# Finding the strain along [110] under uniaxial stress that gives NbP (I4_1md) a target density

The target here is a density of 6.65 g/cm³ for NbP (I4_1md), accepted within 0.01 g/cm³. Runs at different values of the strain along [110] under uniaxial stress are calculated with PBEsol in VASP 6.6.1 until one meets it. Calculations are possible at -3, -2, -1 and 0 %. Settings in between these values are not covered.

The first run, at −3 %, gives 6.72 g/cm³.

A result that is too high can be corrected with a known relation, namely that stretching a crystal usually lowers its density. Following it, the search continues at −1 %, which gives 6.65 g/cm³.

With this result inside the tolerance, the workflow stops, having used two runs in total.